# Which of the crystals that contain calcium has the desired minimum direct gap?

Out of 12 crystals that contain calcium, we look for a crystal whose minimum direct gap comes to 6.2 eV, allowing 0.3 eV. Its minimum direct gap is computed candidate by candidate with DD-RSH-CAM in VASP 6.6.1. It should be kept in mind that the geometries come from a prior relaxation with HSE06.

For each candidate, the mean atomic mass is known in advance, as shown in the following table.

```
candidate,mean atomic mass (u)
SrCaF4 (P4/mmm),33.95
Ca2SnO4 (I4/mmm),37.55
CaHfN2 (P4/nmm),61.65
CaWS4 (I4_1/a),58.69
CaNbNO2 (P4mm),35.80
CaSiO3 (cubic perovskite),23.23
Ca2ZrO4 (I4/mmm),33.63
CaSiAs2 (I-42d),54.50
Ca2GeO4 (I4/mmm),30.97
CaSe (CsCl type),59.52
Ca2PbO4 (I4/mmm),50.19
Ca2HfO4 (I4/mmm),46.09
```

Among crystals that contain calcium, a higher mean atomic mass has mostly gone together with a smaller minimum direct gap in earlier results, and the search uses this to decide which candidate to try. The first candidate is CaNbNO2, and its minimum direct gap comes out as 4.2 eV. Being below the target, the result points toward a lower mean atomic mass, so we calculate Ca2GeO4 (30.97 u) and find 7.1 eV. A straight line through the last two results puts the target at a mean atomic mass of about 32.47 u. Of the candidates left, Ca2ZrO4 comes nearest, at 33.63 u, and it gives 6.4 eV. Because this result meets the target of 6.2 eV within the tolerance, this crystal is the one the search was after.